We searched 12 crystals of space group P1 for one with a band gap of 3.305 eV, to within 0.100 eV. Candidates were calculated one after the other with LDA in CP2K.

For each candidate, the mean nearest-neighbour distance is already known from earlier calculations, as listed below.

```
candidate      mean nearest-neighbour distance (Å)
Si3Ge5SnPb                                   2.424
Ga2In4Sb3AsP2                                2.502
Mo3Se2S4                                     2.411
SbAsP2                                       2.413
Si5C7                                        1.710
Si3GeN4O2                                    1.669
ScAl6Ga4InN12                                1.898
SiGe                                         2.368
Si6GeSnC4                                    1.981
GeSeS                                        2.258
ZrSi3Ge5Pb                                   2.459
ZrSi2GeN4O2                                  1.717
```

In earlier results for crystals of space group P1, the mean nearest-neighbour distance and the band gap mostly move in opposite directions, so that a larger mean nearest-neighbour distance goes with a smaller band gap. We use this to pick candidates.

We started with Mo3Se2S4, which gives 0.715 eV. The result falls short of the target, which points to a crystal with a smaller mean nearest-neighbour distance. For ScAl6Ga4InN12, with 1.898 Å, the value is 2.854 eV. A linear estimate from the last two results places the target near a mean nearest-neighbour distance of 1.790 Å. The closest remaining candidate is ZrSi2GeN4O2, at 1.717 Å, which gives 3.294 eV. That matches the target of 3.305 eV, so this is the crystal sought, found after three runs.